The question is which of 12 crystals of space group R-3c has a maximum zone-centre phonon frequency without LO shift within 40.00 cm⁻¹ of 775.89 cm⁻¹. PBE calculations in VASP 6.6.1 are done for one candidate at a time.

The following table gives the mean nearest-neighbour distance of every candidate. These values come from earlier calculations.

```
candidate  mean nearest-neighbour distance (Å)
AlGaO3                                    1.86
LaAlO3                                    2.04
NaNO3                                     1.50
CaCO3                                     1.52
InF3                                      2.11
WO3                                       1.92
LiBiS3                                    2.46
AlF3                                      1.82
Sc2O3                                     2.08
LiBiO3                                    1.97
LuBO3                                     1.56
LiBiSe3                                   2.55
```

Among crystals of space group R-3c, a larger mean nearest-neighbour distance has mostly gone together with a lower maximum zone-centre phonon frequency without LO shift in earlier results, and the choice was made accordingly.

The search begins with LuBO3, which gives 1205.13 cm⁻¹.

Because the result is too high, LiBiO3 is calculated next, as its mean nearest-neighbour distance of 1.97 Å is larger. It gives 584.74 cm⁻¹.

The value is below the target, and AlF3, with a smaller mean nearest-neighbour distance of 1.82 Å, is tried next. It gives 685.20 cm⁻¹.

Based on the results and the rule used to guide the search, the crystal sought should have a mean nearest-neighbour distance between 1.56 Å and 1.82 Å. None of the remaining candidates falls within these limits, so the search was stopped. The nearest value came from AlF3 (685.20 cm⁻¹).